# Which of the crystals that contain copper has the wanted Debye temperature

Goal: a Debye temperature of 269.6 K, with a tolerance of 6.0 K. Candidates: 14 crystals that contain copper. Method: EAM in LAMMPS, one crystal per run.

Candidates with their known mean atomic mass:

| candidate | mean atomic mass (u) |
|---|---|
| Fe5Cu3 (R-3m) | 58.73 |
| Ni2Cu7 (P-31m) | 62.47 |
| CoCuAg (P3m1) | 76.78 |
| CuPd3 (I4/mmm) | 95.70 |
| Co2CuAg (Cm) | 72.32 |
| Al3Cu4 (C2/m) | 47.88 |
| CoNiCu (Imm2) | 60.39 |
| FeCoNiCu (Pmn2_1) | 59.25 |
| Ti2Al3Cu (Cm) | 40.04 |
| CoCuAg2 (Pmm2) | 84.55 |
| Ni2CuPt12 (I4/m) | 168.13 |
| Co5Cu3 (R-3m) | 60.66 |
| Al3Cu3Ag (R3m) | 54.21 |
| AlCu2Ag2 (Immm) | 73.96 |

For crystals that contain copper, a higher mean atomic mass has mostly come with a lower Debye temperature in earlier results, and the choice uses this.

The first candidate is CuPd3. Its Debye temperature comes out as 291.0 K. The last result is above the target, so the search moves to a higher mean atomic mass. Ni2CuPt12, with 168.13 u, gives 267.1 K. With this result, the crystal sought is identified.